The aim is the biaxial strain in the (10-10) plane at which Sn4SeS7 (R3m) has a density of 4.768 g/cm³, within 0.008 g/cm³. Runs with LDA in VASP are used to find it. Runs are available only at -2.4, -1.6, -0.8 and 0 %.

The run at 0 % comes first and gives 4.711 g/cm³. It is known that stretching a crystal usually lowers its density. The value so far being too low, -1.6 % was chosen next and gave 4.817 g/cm³. A linear estimate from the last two results puts the target near -0.86 %. The closest setting is -0.8 %, which gives 4.764 g/cm³. This meets the target of 4.768 g/cm³ within the tolerance, and the search stops after three runs.